Among 15 crystals of space group Imma, one with a mean nearest-neighbour distance of 2.5665 Å, within 0.0300 Å, is to be found. Candidates are calculated one at a time with PBE in the unnamed code.

The candidates, with their known mean atomic mass:

| candidate | mean atomic mass (u) |
|---|---|
| ZrPtS4 | 69.1 |
| SrRuO3 | 47.3 |
| Al3O4 | 20.7 |
| WMo | 139.9 |
| GaInCdO4 | 51.6 |
| MgAl2O4 | 20.3 |
| SrHfO3 | 62.8 |
| La2ZrHfO7 | 60.0 |
| CuSnO2 | 53.6 |
| VCrSe4 | 69.8 |
| HfSnS4 | 70.9 |
| ZrSnS4 | 56.4 |
| MoSnS4 | 57.1 |
| TiSnS4 | 49.1 |
| SrZrO3 | 45.4 |

The choice was guided by earlier results for crystals of space group Imma: where the mean atomic mass is higher, the mean nearest-neighbour distance is mostly larger as well. For SrZrO3, taken first, the mean nearest-neighbour distance is 2.1907 Å. Since the last value falls short of the target, a candidate with a higher mean atomic mass is chosen. HfSnS4 (70.9 u) gives 2.5703 Å. The crystal sought has been found.